SnS2 (CdI2 type): setting the ionisation energy by number of layers

Calculations in the unnamed code with HSEsol are used here. They should find the number of layers at which SnS2 (CdI2 type) reaches an ionisation energy of 7.209 eV, within 0.009 eV. Each crystal structure was first relaxed with PBE+D3(BJ), then used in these calculations. Each run must use one of the listed settings. These are 1, 2, 3 and 5 layers.

At 2 layers, the first run gives 7.348 eV.

That is too high. One run does not show which way to go. So a second run follows at 1 layer. It gives 7.386 eV.

The change went the wrong way. So the next run is at 3 layers. The result is 7.274 eV.

Still short of the target. Going further, to 5 layers, gives 7.209 eV.

It meets the tolerance. In total the search took four runs.